The search covers 10 crystals of three elements, and ends when a candidate with a heat capacity at 300 K of 24.8 J/(K·mol of atoms), within 0.2 J/(K·mol of atoms), is found. Each PBEsol calculation is done in VASP. The table below gives the known mean atomic mass of every candidate.

```
candidate,structure,mean atomic mass (u)
NaSnN,P6_3mc,51.9
ZrSiC2,P3m1,35.8
TiSiC2,P-4m2,25.0
MoTeS,F-43m,85.2
TaNbNi2,P4/mmm,97.8
Ti3AlN4,Pm-3m,28.3
Zr3NbC4,Pm-3m,51.8
TiGaN2,P4/mmm,36.4
NaNbO3,R-3,32.8
MgNi3B,Pm-3m,42.2
```

In earlier results for crystals of three elements, those with a higher mean atomic mass have mostly had a higher heat capacity at 300 K. This trend, which holds for crystals of three elements, is used to guide the choice.

The search starts with MoTeS, which gives 23.3 J/(K·mol of atoms).

This is too low, so a crystal with a higher mean atomic mass is tried next: TaNbNi2, whose mean atomic mass is 97.8 u. It gives 24.7 J/(K·mol of atoms).

This is the crystal being sought, so the search ends here.